Calculations with PET-OMat-S in UPET 0.3.1 were run to find the biaxial strain in the (001) plane that brings the mean nearest-neighbour distance of ZrHfO4 (P-4m2) to 2.080 Å, within 0.002 Å. Only the following settings are available for the runs: -1.2, 0, +1.2 and +2.4 %.

At 0 %, the first run gives 2.069 Å. It is known that stretching a crystal usually moves its atoms apart. As the current value is too low, the next setting is +1.2 %, and it gives 2.081 Å. With this, the search is complete after two runs. By interpolation, the value of exactly 2.080 Å corresponds to about +1.10 %.